This entry searches 13 films that contain germanium for an ionisation energy of 6.77 eV. A deviation of 0.10 eV is accepted. Each candidate is calculated in turn with PBEsol in GPAW.

Earlier calculations provide the band gap for all candidates. The table gives them.

| candidate | crystal structure | film | band gap (eV) |
|---|---|---|---|
| Ge2N2O(010) | Cc | 5.4 Å | 2.468 |
| K2GeF6(10-10) | P-3m1 | 4.9 Å | 5.891 |
| ZrGeO4(100) | Cmmm | 9.8 Å | 0.605 |
| SiGe2(101) | I4_1/amd | 3.9 Å, H-capped | 1.901 |
| SiGeSn(010) | Cm | 6.2 Å, H-capped | 1.399 |
| GeSnSeS(110) | Pmc2_1 | 11.7 Å | 0.800 |
| Ge2SnSe3(010) | Cm | 6.0 Å | 0.593 |
| CdGeAs2(110) | I-42d | 16.8 Å | 0.529 |
| SiGe(11-20) | wurtzite | 9.8 Å, H-capped | 1.251 |
| Ge3SnTe4(010) | Cm | 4.2 Å | 0.376 |
| GeSnPbC(11-20) | P3m1 | 8.1 Å | 0.387 |
| GeSe(11-20) | R3m | 9.8 Å | 0.487 |
| GeSn2C(11-20) | R3m | 7.8 Å | 0.152 |

For films that contain germanium, the band gap and the ionisation energy tend to rise together. A larger band gap usually means a higher ionisation energy. The search uses this pattern.

For SiGe(11-20), the first candidate, the ionisation energy is 4.58 eV.

The result falls short. Next comes K2GeF6(10-10), with a larger band gap of 5.891 eV. The calculation gives 7.08 eV.

The value is too high. The search moves to a smaller band gap. For Ge2N2O(010), with 2.468 eV, the result is 6.79 eV.

With this result the search is complete after three runs. This crystal is the answer.